## Searching crystals that contain iodine for a target elastic constant C11

Using r2SCAN+rVV10 in the unnamed code, we calculate the elastic constant C11 of 10 crystals that contain iodine one after another until one reaches 34.2 GPa within 1.0 GPa.

Earlier calculations provide the mean nearest-neighbour distance for every candidate, as the following table shows.

\begin{tabular}{lrr}
\hline
candidate & structure & mean nearest-neighbour distance (Å) \\
\hline
CdI2 & R-3m & 2.9950 \\
Cd2AsI & P3m1 & 2.6665 \\
Pb3I5Br & P3m1 & 3.1933 \\
CdPbI4 & R-3m & 3.1176 \\
CaPb3I8 & P-3m1 & 3.1782 \\
LaBiI2O2 & P4mm & 2.7149 \\
SnPb2I6 & P-3m1 & 3.2189 \\
CdPbI4 & P3m1 & 3.1172 \\
PbI2 & P3m1 & 3.2358 \\
Sn3I5Br & P3m1 & 3.1418 \\
\hline
\end{tabular}

The choice follows a trend from earlier results for crystals that contain iodine: those with a larger mean nearest-neighbour distance mostly show a lower elastic constant C11. The first candidate, Cd2AsI, gives 63.6 GPa. The value exceeds the target, and we choose CdI2, whose mean nearest-neighbour distance is larger at 2.9950 Å. It gives 45.6 GPa. The last two results place the target at a mean nearest-neighbour distance of about 3.2031 Å on a straight line. Nearest among the remaining crystals is Pb3I5Br (3.1933 Å), which gave 26.6 GPa. A linear estimate from the last two points suggests a mean nearest-neighbour distance near 3.1140 Å. The closest remaining candidate is CdPbI4 (P3m1), at 3.1172 Å, giving 33.7 GPa. The result identifies this crystal as the one sought.